The aim is the biaxial strain in the (0001) plane that brings the strain normal to the plane of Li2TaNbO6 (R3) to 0.527 % within 0.100 %. The calculations use LDA in VASP 6.6.1. Calculations are available only at -1.6, -0.8, +0.8 and +1.6 %.

The calculation at +0.8 %, the starting point, gives -0.491 %.

The value so far is too low. Since a crystal that is stretched in a plane usually gets thinner across it, the next run used -1.6 %, which gave 1.069 %.

The linear estimate from the last two runs places the target near -0.77 %. We run at -0.8 %, the closest available setting, and obtain 0.534 %.

This result lies within the tolerance, which ends the search after three runs.

In order of execution, the runs are as follows.

| strain (%) | normal strain (%) |
|---|---|
| 0.8 | -0.491 |
| -1.6 | 1.069 |
| -0.8 | 0.534 |